### Finding the biaxial strain in the (001) plane that gives InS (Pnnm) a chosen minimum direct gap

Using PBEsol in the unnamed code, we vary the biaxial strain in the (001) plane for InS (Pnnm) until its minimum direct gap comes to 1.29 eV, within 0.01 eV. We can run the calculations at -2.25, -1.5, -0.75 and 0 %, and at no other settings.

We start at 0 % and obtain 1.46 eV. An extreme setting was used first, and the result was too high. The remaining candidates all lie on one side of it. Next is −0.75 %, with a result of 1.38 eV. From the last two runs, a linear estimate places the target at about −1.59 %. At −1.5 %, the nearest available setting, we obtain 1.29 eV. This is within the tolerance, so the search ends here.

Here is the full list of runs, kept in the order in which they were made.

```
strain (%)  minimum direct gap (eV)
0                              1.46
−0.75                          1.38
−1.5                           1.29
```